The task is to find the biaxial strain in the (001) plane giving CdTe (zinc blende) a density of 5.88 g/cm³, to within 0.01 g/cm³. Runs are done with PET-OMAD-S in UPET. At present, runs can be done only at -1.5, -0.75, 0, +0.75 and +1.5 %.

At +1.5 %, the first run gives 5.76 g/cm³. So far the result is too low, and stretching a crystal usually lowers its density. The search therefore moves to 0 %, giving 5.82 g/cm³. The last two runs, joined by a straight line, point to about -1.50 %. The nearest setting available is -1.5 %, which gives 5.88 g/cm³. This is close enough to the target, and the search ends after three runs.